Among 13 crystals of four elements, we searched for one with a mean nearest-neighbour distance of 2.727 Å to within 0.030 Å. Each candidate was calculated in turn with MACE-MPA-0 as implemented in MACE 0.3.16.

The candidates and their known mean atomic mass are listed below.

```
candidate            mean atomic mass (u)
La2SiPbO6 (I4/m)                     60.9
Ge2BiSb3S8 (C222)                    69.7
NaLaTi2O6 (Amm2)                     35.4
Zr2InCuAu (Cmmm)                    111.6
TiCo3Rh3Mo (P-4m2)                   78.7
Sr3ZrTi2O9 (P4/mmm)                  39.6
MnAlNiSi (F-43m)                     42.2
NiIrSiGe (Pmm2)                      87.9
Hf2ZnHgO6 (R32)                      71.9
Li4In2CoCu (R3m)                     47.5
CaMnBiAs (I4/mmm)                    94.7
YScGa2N4 (Cmmm)                      41.2
La2AlGaS6 (P4/mmm)                   56.7
```

Earlier results for crystals of four elements show that those with a higher mean atomic mass mostly have a larger mean nearest-neighbour distance. This trend guides the choice of candidates. The first candidate was NiIrSiGe, with a mean nearest-neighbour distance of 2.435 Å. The value was too low. The next candidate, Zr2InCuAu, has a higher mean atomic mass of 111.6 u, and it gave 2.743 Å. It is therefore the crystal that was looked for. The search required two runs.